## Target volume per atom for Al2SbAs (P4/mmm): search over strain along [110] under uniaxial stress

For Al2SbAs (P4/mmm), the strain along [110] under uniaxial stress giving a volume per atom of 21.19 Å³ within 0.03 Å³ is located by calculations with PET-OMat-S in UPET 0.3.1. Runs can be performed at -1.2, 0, +1.2 and +2.4 %, and at no other setting.

Starting at 0 %, the calculation returns 21.36 Å³. It is known that stretching a crystal usually gives it more volume. As the value was too high, the search moved to -1.2 %, and the result was 21.19 Å³. This lies within the tolerance of the target value, and the search ends here.